Task: determine the pressure for which the density of Ca2TaAlO6 (I4/m) equals 6.26 g/cm³ to within 0.02 g/cm³, using LDA calculations in VASP 6.6.1. Restrict the search to 0, 4, 8, 12 and 16 GPa, since these are the only settings at which runs can be carried out.

At 0 GPa the result is 5.92 g/cm³. The value so far is too low. Since pressure raises the density, the next setting to try is 8 GPa, which gives 6.14 g/cm³. A straight line through the two latest results meets the target near 12.4 GPa, so the next run is at 12 GPa: 6.25 g/cm³. The target of 6.26 g/cm³ is met at 12 GPa (6.25 g/cm³), after three runs.